# How we picked a crystal by its effective electron mass from crystals of three elements

The search ran over 15 crystals of three elements, looking for an effective electron mass of 0.08 mₑ within 0.02 mₑ. Candidates were calculated one after another with PBEsol+D3 in SIESTA 5.4.2. All the crystal structures had been relaxed beforehand with r2SCAN, and those were the structures the calculations used.

The table below gave the minimum direct gap for every candidate, taken from earlier calculations.

```
candidate         minimum direct gap (eV)
MgZnO2 (Cm)                           1.9
Al2In3P5 (I-4m2)                      1.2
Si3GeO8 (C2)                          4.9
Zn2SeS (R3m)                          1.6
Zn2SeS (P3m1)                         1.7
MgSnO2 (Pmmn)                         1.8
SnSiO4 (P2)                           2.1
SrPbO3 (P6_3mc)                       1.3
Ga2GeS (I-42d)                        0.8
Sr3Si2As4 (C2/c)                      1.0
SiCO4 (I4_1md)                        4.8
Al2SiO5 (P-1)                         5.7
Ga2AsP (Pmn2_1)                       1.1
Cd5Te4Se (I-4m2)                      0.6
MgZn3O4 (Pm)                          1.3
```

Earlier work on crystals of three elements had shown that a larger minimum direct gap mostly meant a larger effective electron mass, so we chose accordingly.

The first candidate was Al2SiO5, and its effective electron mass came out as 0.41 mₑ. The value was too high. Next came SnSiO4, a crystal with a smaller minimum direct gap (2.1 eV), and it gave 0.46 mₑ. For SnSiO4 the value went the wrong way, which showed that minimum direct gap did not tell the whole story. The search continued. To bring the value down, the next pick had a smaller minimum direct gap. It was Cd5Te4Se, whose minimum direct gap was 0.6 eV, and the result was 0.05 mₑ. A straight line through the last two results put the target at a minimum direct gap of about 0.7 eV. Of the crystals left, Ga2GeS came nearest, with 0.8 eV, and it gave 0.06 mₑ. That matched the target of 0.08 mₑ, and the search ended after four runs.